**Fermi velocity screening of crystals that contain platinum against a target value**

This section searches 15 crystals that contain platinum for one with a Fermi velocity of 6.1 ×10⁵ m/s within 0.2 ×10⁵ m/s. Each candidate's Fermi velocity is calculated in turn with PBE, using Quantum ESPRESSO 7.5. The candidates and their volume per atom, as obtained in earlier calculations, are tabulated below.

```
candidate             volume per atom (Å³)
NiPt (I4_1/amd)                       13.4
Ni2PdPt (P4mm)                        13.3
MnFeNiPt (P4mm)                       13.4
Ag3Pt (Cu3Au type)                    17.1
Ga2Pt (antifluorite)                  18.1
Pd2Pt (Immm)                          15.4
ZnPtSn2 (P-3m1)                       21.9
Al2PtRh (P4/mmm)                      14.1
Ti2ZnPt (P4mm)                        15.8
MnNiPdPt (Pmmm)                       13.9
NiCu2Pt (C2/m)                        12.7
Pt3W (I4/mmm)                         15.5
Al3Pt (Cmmm)                          15.4
Fe2PdPt (P4mm)                        14.0
FeNi2Pt (R3m)                         12.6
```

In earlier work on crystals that contain platinum, those with a larger volume per atom were mostly found to have a higher Fermi velocity. Candidates are picked with this in mind. A first calculation, for NiCu2Pt, returns 4.6 ×10⁵ m/s. The value falls short of the target, so the next candidate should have a larger volume per atom. Al2PtRh, at 14.1 Å³, gives 6.0 ×10⁵ m/s. This crystal is therefore the one being looked for.